The task is to find which of 10 crystals that contain hydrogen has a band gap of 3.316 eV, within 0.200 eV. We calculate the band gap one candidate at a time with r2SCAN+D3(BJ) in the unnamed plane-wave code. The table below lists the mean nearest-neighbour distance of each candidate from earlier calculations.

```
candidate   structure  mean nearest-neighbour distance (Å)
H2C6S2I2O         P-1                               1.4256
H4C8N             P-1                               1.1695
H8C9S          P2_1/c                               1.1909
H3Se2C4NO         P-1                               1.3201
H2C3S2         P2_1/c                               1.3067
SiH9C3Cl       P2_1/m                               1.2182
Te2H3C4NO         P-1                               1.3646
H4C5           P2_1/c                               1.1199
H2C5S2BrN2     P2_1/c                               1.3488
HC               Pbca                               1.0830
```

For crystals that contain hydrogen, earlier results link a larger mean nearest-neighbour distance to a smaller band gap in most cases, and the search follows this trend.

Starting with H2C6S2I2O, we obtain 0.000 eV. The value undershoots, so we select H8C9S, whose mean nearest-neighbour distance of 1.1909 Å is smaller. This gives 2.857 eV. The straight line through the two latest results hits the target near a mean nearest-neighbour distance of 1.1532 Å. H4C8N, at 1.1695 Å, is the nearest remaining choice and returns 1.528 eV. The result for H4C8N moves away from the target, against the rule of thumb, so mean nearest-neighbour distance is not the only factor. The search continues. To raise the value, we pick a crystal with a smaller mean nearest-neighbour distance, HC at 1.0830 Å. It gives 4.654 eV. Fitting a straight line to the last two points gives a mean nearest-neighbour distance of roughly 1.1200 Å. Of the remaining crystals, H4C5 comes closest at 1.1199 Å. It yields 3.213 eV. H4C5 lands at 3.213 eV, within tolerance, and ends the search after five runs.